Sheets that contain sulfur with a given effective hole mass

For 14 sheets that contain sulfur, the question is which one has an effective hole mass of 4.0 mₑ within 0.2 mₑ. Runs use r2SCAN+D3(BJ) with the unnamed plane-wave code, one crystal at a time.

The following values of band gap come from earlier calculations on the candidates.

| candidate | form | band gap (eV) |
|---|---|---|
| WMoSe2S2 | 5 layers | 1.0 |
| MoS2 | 2 layers | 1.3 |
| WS2 | 3 layers | 1.3 |
| LuBiS2O | 2 layers | 0.8 |
| Mo3TeSeS4 | 2 layers | 1.0 |
| Th2SeS5 | 2 layers | 1.9 |
| SnS2 | 3 layers | 1.8 |
| WMoSe3S | 2 layers | 1.2 |
| SiSeS | 2 layers | 0.8 |
| In2SeS | single layer | 2.1 |
| ZrHf2TiS8 | 3 layers | 0.9 |
| GaInS2 | 4 layers | 1.1 |
| As2Te2S | single layer | 1.1 |
| Cu2SO4 | 3 layers | 1.8 |

The candidates are sheets that contain sulfur. Earlier results for sheets that contain sulfur indicate that a larger band gap mostly comes with a larger effective hole mass, and this guides which candidate is tried.

Starting with WS2, the calculated effective hole mass is 0.7 mₑ. The next candidate, Th2SeS5, has a larger band gap of 1.9 eV and gives 0.8 mₑ. Below target, so a larger band gap is needed. In2SeS, at 2.1 eV, gives 3.9 mₑ. This crystal is the one sought, and the search ends after three runs.